Out of 9 crystals of space group Cc that contain selenium, one with a band gap of 1.1 eV is sought, within 0.1 eV. Each candidate is calculated in turn with GLLB-SC in GPAW. The structures come from an earlier relaxation with PBEsol.

The mean atomic mass of every candidate is known beforehand:

<table>
<tr><th>candidate</th><th>mean atomic mass (u)</th></tr>
<tr><td>GeSeS</td><td>61.22</td></tr>
<tr><td>BaTeSe</td><td>114.63</td></tr>
<tr><td>Ga2SeS2</td><td>56.51</td></tr>
<tr><td>BaSeS</td><td>82.79</td></tr>
<tr><td>Cd4Te3Se</td><td>113.93</td></tr>
<tr><td>SiSe2</td><td>62.01</td></tr>
<tr><td>Ga2Se3</td><td>75.27</td></tr>
<tr><td>Sr2SeSO2</td><td>53.04</td></tr>
<tr><td>GaCuSeS</td><td>61.08</td></tr>
</table>

Among crystals of space group Cc that contain selenium, a higher mean atomic mass mostly goes with a smaller band gap, according to earlier results. The search uses this as a guide.

BaSeS is calculated first. The result is 2.0 eV.

The value lies above the target, so the next candidate needs a higher mean atomic mass. Cd4Te3Se, with 113.93 u, gives 1.3 eV.

That is too high, so the next candidate has a higher mean atomic mass: BaTeSe, with 114.63 u. It gives 1.1 eV.

That matches the target of 1.1 eV, so this is the crystal sought. The search stops here.